Setting the band gap of Mg5ZnO6 (C2/m) by adjustment of biaxial strain in the (001) plane

For Mg5ZnO6 (C2/m), the biaxial strain in the (001) plane is varied until the calculated band gap equals 3.44 eV within 0.01 eV. All runs use WC in FLEUR. Prior to these calculations, all structures were relaxed with PBE. Only the following settings can be evaluated: -3, -2, -1 and 0 %.

At 0 %, the initial run gives 3.33 eV. The first run used the setting at one end of the available range, and its result was too low. Only settings on one side therefore remain, and the next run uses −1 %. It gives 3.44 eV. This satisfies the tolerance, and the search is concluded.